**The biaxial strain in the (001) plane at which Rb4GeS4 (P-43m) reaches the wanted minimum direct gap**

We looked for the biaxial strain in the (001) plane that brings the minimum direct gap of Rb4GeS4 (P-43m) to 2.421 eV, with a tolerance of 0.010 eV, using PBEsol in VASP. The runs were limited to -4.5, -3, -1.5 and 0 %, so no other settings were available to us.

We started at 0 % and got 2.217 eV.

The value from the first run, at the extreme setting, was too low. With only one direction left to go, we moved on to -1.5 %. This run gave 2.281 eV.

Drawing a straight line through the last two results puts the target near -4.8 %, so we ran the closest available setting, -4.5 %, and got 2.416 eV.

We stopped here, since this result is within the tolerance. In total the search took three runs.